# Screening of crystals of space group P4/mmm for a target volume per atom

Among 8 crystals of space group P4/mmm, a crystal with a volume per atom of 13.75 Å³ (tolerance 0.10 Å³) is sought. Candidates are calculated one after the other with SevenNet-l3i5 using SevenNet 0.13.0.

The candidates are listed below together with their known mean atomic mass.

| candidate | mean atomic mass (u) |
|---|---|
| TiPb3O6 | 76.5 |
| Ce2AlRuO6 | 50.4 |
| TiSn3O6 | 50.0 |
| ScPb2SbO6 | 67.7 |
| TiGe3O6 | 36.2 |
| VCrN2 | 32.7 |
| MnFe2Ni9 | 57.9 |
| Ba2HfCrO6 | 60.1 |

For crystals of space group P4/mmm, a larger volume per atom has mostly been found together with a higher mean atomic mass in earlier results, and candidates are chosen on this basis. The search is begun with TiSn3O6, for which 13.10 Å³ is obtained. Too low a value calls for a higher mean atomic mass, and MnFe2Ni9, with 57.9 u, is calculated next, yielding 11.11 Å³. For MnFe2Ni9, the rule of thumb fails, as the result departs from the target. Other factors besides the mean atomic mass must play a part, and the search proceeds. Since the result is too low, a higher mean atomic mass is required. The candidate TiPb3O6 (76.5 u) gives 14.30 Å³. Since the result is too high, a lower mean atomic mass is required. The candidate ScPb2SbO6 (67.7 u) gives 13.75 Å³. This crystal is accordingly taken as the one that was looked for, and no further crystals are examined.